Calculations with PBE, performed in SIESTA, were used to establish at which strain along [0001] under uniaxial stress the mean nearest-neighbour distance of LiLaNi (P-62m) came to 2.786 Å within a tolerance of 0.001 Å. No settings other than -3.6, -2.4, -1.2 and 0 % could be used for the runs.

At −2.4 %, the initial calculation yielded 2.784 Å. The current value was too low, and because stretching a crystal usually moves its atoms apart, the search turned to the side this implied. At 0 % the result was 2.792 Å. The results at −2.4 % and 0 % bracketed the target. A run at −1.2 %, which lay between them, gave 2.790 Å. No available setting met the tolerance. The target, 2.786 Å, fell between the results at −2.4 % and −1.2 %, and of these −2.4 % came nearest, giving 2.784 Å. Linear interpolation between them suggested a setting of about −2.0 %.

The table below lists each of these runs in the order in which it was performed.

| strain (%) | mean nearest-neighbour distance (Å) |
|---|---|
| −2.4 | 2.784 |
| 0 | 2.792 |
| −1.2 | 2.790 |